Target: a formation energy of -2.11 eV/atom, within 0.05 eV/atom. Candidates: 10 crystals that contain cadmium. Method: PBE in VASP, one candidate per run. The candidates and their known mean atomic masses:

```
candidate,structure,mean atomic mass (u)
CdPbTe2,C2/m,143.7
Zn2CdTe2Se,P3m1,96.2
ZnCd2Te3,P6_3mc,112.2
CrAl3Cd2S8,R-3m,43.9
ZnCd3TeSe2S,Pm,90.0
Cd2Ni3Si3As6,I-43m,66.8
MgCdSn2O4,Pm,54.8
Zn2Cd4PdPt,Pmm2,110.2
ZnCd2HgSe2S2,P3m1,89.1
Be3CdO4,I-42m,25.4
```

For crystals that contain cadmium, earlier results show mean atomic mass and formation energy mostly rising together. A higher mean atomic mass therefore points to a higher formation energy.

The first candidate is CrAl3Cd2S8, with a formation energy of -0.89 eV/atom.

The value exceeds the target, which points to a lower mean atomic mass. Be3CdO4, with 25.4 u, gives -2.10 eV/atom.

This crystal fits the target, and no further candidates are needed.